The question here concerns Ta3Ru5W2 (P2/m): what pressure brings its mean nearest-neighbour distance to 2.610 Å, give or take 0.002 Å? Calculations with PBE, carried out in GPAW, provide the answer. A run is possible at each of 0, 4, 8, 12 and 16 GPa, and these are the only settings we can use.

Starting at 0 GPa, we obtain 2.639 Å.
The result up to this point is too high. It is known that pressure usually brings the atoms closer together, so the setting has to be shifted accordingly, and with 8 GPa the calculation gives 2.618 Å.
A straight line through the last two runs reaches the target at about 11.0 GPa. The nearest available setting is 12 GPa, and there the result is 2.609 Å.
This lies within the tolerance of the target, so the search ends here.